This memo sets out a search for the pressure giving Zr3Hf2O10 (R-3m) a mean nearest-neighbour distance of 2.180 Å within 0.001 Å, using PBE calculations in VASP 6.6.1. For this study, calculations are possible at 0, 2.5, 5, 7.5 and 10 GPa and at no other setting.

At 0 GPa the result is 2.200 Å. The result stands too high, and pressure usually brings the atoms closer together. On that basis 5 GPa is chosen next and gives 2.186 Å. A straight line through the last two runs suggests 7.1 GPa. The nearest setting that can be used is 7.5 GPa, giving 2.180 Å. That is within tolerance. The required setting is 7.5 GPa, giving 2.180 Å against a target of 2.180 Å, found in three runs.